### What shear strain between [010] and [100] gives GeO2 (Pbcn) the maximum zone-centre phonon frequency without LO shift we are after

The aim was a maximum zone-centre phonon frequency without LO shift of 828.10 cm⁻¹ for GeO2 (Pbcn), within 0.50 cm⁻¹, by adjusting the shear strain between [010] and [100]. All runs were r2SCAN+D3(BJ)-ATM calculations in the unnamed plane-wave code. I should mention that I'm limited to 0, +1.5, +3 and +4.5 %, and runs at any other setting aren't possible.

I started at +4.5 %, which gave 836.27 cm⁻¹. The first run used a setting at one end of the range, and its result was too high. That leaves only the settings on one side, so I tried +1.5 % next, which gave 827.79 cm⁻¹. That falls within the tolerance, so no further runs were needed. Interpolating between the runs, exactly 828.10 cm⁻¹ would be reached at about +1.61 %.